The task is to find, among 8 crystals that contain sodium, one whose minimum direct gap is 2.434 eV within 0.080 eV. Candidates are calculated one by one with LAK, using VASP 6.6.1. Relaxation of the crystal structures had been carried out with r2SCAN before the present calculations.

For every candidate the mean atomic mass is known in advance. The values are given below.

| candidate | structure | mean atomic mass (u) |
|---|---|---|
| NaLaZr2O6 | P4/mmm | 44 |
| Na3SeO4F | I4/mcm | 26 |
| Na2S | antifluorite | 26 |
| Na2HgSiO4 | C222_1 | 42 |
| NaHf2BiO6 | Fm-3m | 68 |
| NaLaTi2O6 | Fm-3m | 35 |
| NaNbO3 | Cmcm | 33 |
| NaInSe2 | R-3m | 74 |

For crystals that contain sodium, earlier results link a higher mean atomic mass to a smaller minimum direct gap in most cases. The choice of the next candidate follows this rule. The first candidate is Na2HgSiO4, whose minimum direct gap comes out at 2.135 eV. With the last value too low, NaLaTi2O6 is taken next, as its mean atomic mass (35 u) is lower. The calculation yields 2.449 eV. The crystal sought is therefore this one, found within the tolerance of the target after two runs.